Search over biaxial strain in the (0001) plane for a set density in Al3Cu3Ir2 (P3m1)

Calculations with PBEsol, run in Quantum ESPRESSO 7.5, are used to find the biaxial strain in the (0001) plane at which Al3Cu3Ir2 (P3m1) has a density of 9.418 g/cm³ to within 0.010 g/cm³. Calculations are restricted to 0, +0.5, +1 and +1.5 %, with no values in between.

The first run, at 0 %, gives 9.637 g/cm³. Current value: too high. As stretching a crystal usually lowers its density, the search turns to +1 %, which returns 9.497 g/cm³. The straight line through the two most recent runs meets the target at about +1.56 %. At +1.5 %, the nearest setting, the result is 9.425 g/cm³. The result is close enough to the target, and no further runs are needed.

Each run mentioned above appears in the following table, earliest first.

```
strain (%)  density (g/cm³)
0                     9.637
1                     9.497
1.5                   9.425
```